The task is to find, among 11 crystals of space group P6_3/mmc, a crystal whose maximum zone-centre phonon frequency without LO shift lies within 50.00 cm⁻¹ of 384.99 cm⁻¹. Candidates are calculated one after the other with PBE in VASP 6.6.1. For each candidate, the volume per atom is already known from earlier calculations and is given below.

| candidate | volume per atom (Å³) |
|---|---|
| LiAlO2 | 9.99 |
| BaO | 25.18 |
| Ru | 13.81 |
| K2CO3 | 17.25 |
| LiAgF2 | 11.47 |
| TaGe | 22.21 |
| WN2 | 9.69 |
| Li3Sb | 19.75 |
| MnPbO3 | 13.15 |
| LiAgO | 11.70 |
| SrReH9 | 9.26 |

Since earlier results for crystals of space group P6_3/mmc show that those with a larger volume per atom mostly have a lower maximum zone-centre phonon frequency without LO shift, the volume per atom of each candidate offered a guide to where its maximum zone-centre phonon frequency without LO shift would lie.

1. The first candidate is SrReH9, and its maximum zone-centre phonon frequency without LO shift comes out as 2096.32 cm⁻¹.
2. With the value too high, a candidate with a larger volume per atom follows. TaGe, whose volume per atom is 22.21 Å³, gives 290.24 cm⁻¹.
3. According to a straight line through the last two results, a volume per atom of about 21.53 Å³ should meet the target. The closest of the remaining crystals is Li3Sb, with 19.75 Å³, which gives 415.32 cm⁻¹.

This crystal is the one that was looked for, and the search ends after three runs.